Selecting point defects in crystals that contain aluminium by gap between filled and empty levels

The target is a gap between filled and empty levels of 5.6 eV, within 0.2 eV, among 15 point defects in crystals that contain aluminium. Each candidate is calculated in turn with HSE06, using the unnamed plane-wave code.

Each candidate's change in volume per atom, taken from earlier calculations, is shown in the following table.

<table>
<tr><th>candidate</th><th>crystal structure</th><th>defect</th><th>change in volume (%)</th></tr>
<tr><td>BaAl2Se2S2</td><td>Cccm</td><td>O-doped, cell of 28 atoms</td><td>-2.0</td></tr>
<tr><td>Sr2TaAlO6</td><td>Fm-3m</td><td>S-doped, cell of 40 atoms</td><td>4.1</td></tr>
<tr><td>Al4Bi2O9</td><td>Pbam</td><td>S-doped, cell of 30 atoms</td><td>4.2</td></tr>
<tr><td>MgAl2O4</td><td>Cmcm</td><td>6.25% S</td><td>7.8</td></tr>
<tr><td>ZnAlNO</td><td>Pca2_1</td><td>As-doped, cell of 32 atoms</td><td>5.2</td></tr>
<tr><td>BaLaAlS4</td><td>P2_1/m</td><td>Sn-doped, cell of 28 atoms</td><td>2.7</td></tr>
<tr><td>AlGaPN</td><td>Pmn2_1</td><td>12.5% Mn</td><td>-0.4</td></tr>
<tr><td>Al6InSb7</td><td>R3m</td><td>14.3% Si</td><td>-3.2</td></tr>
<tr><td>Al4Ga2P3N3</td><td>P3m1</td><td>Sn-doped, cell of 48 atoms</td><td>1.1</td></tr>
<tr><td>AlGaCu2S4</td><td>I-42m</td><td>25% Zn</td><td>3.9</td></tr>
<tr><td>Zn3Al2Se6</td><td>R3</td><td>8.33% In</td><td>2.1</td></tr>
<tr><td>BaAl2O4</td><td>P6_322</td><td>8.33% Pb</td><td>2.5</td></tr>
<tr><td>Al2CuAgTe4</td><td>I-4</td><td>Bi-doped, cell of 32 atoms</td><td>0.5</td></tr>
<tr><td>AlCuSe2</td><td>I-42d</td><td>25% Ag</td><td>3.2</td></tr>
<tr><td>AlSiP3</td><td>Pnma</td><td>Sb-doped, cell of 40 atoms</td><td>1.6</td></tr>
</table>

In earlier results for point defects in crystals that contain aluminium, crystals whose change in volume per atom is larger mostly had a larger gap between filled and empty levels. The search follows this rule within the family.

The search opens with Sn-doped BaLaAlS4, whose gap between filled and empty levels comes out as 0.7 eV. The value is below the target. A candidate with a larger change in volume per atom, MgAl2O4 with 6.25% S at 7.8 %, gives 5.5 eV. This is the crystal the search was looking for, found after two runs.